Calculations with r2SCAN in VASP 6.6.1 are used to find the biaxial strain in the (001) plane at which the maximum zone-centre phonon frequency without LO shift of Mg3Sb2P4 (P-43m) comes to 314 cm⁻¹, within 1 cm⁻¹. The runs are limited to 0, +1.2, +2.4 and +3.6 %, and no other settings can be calculated.

A first run was made at 0 %, giving 311 cm⁻¹. The first run was made at an end of the available range, and the value obtained was too low. Only settings on one side therefore remain, and +1.2 % is used next. A value of 314 cm⁻¹ is obtained. As the target is reached within the tolerance, the search is stopped. Two runs were made in all.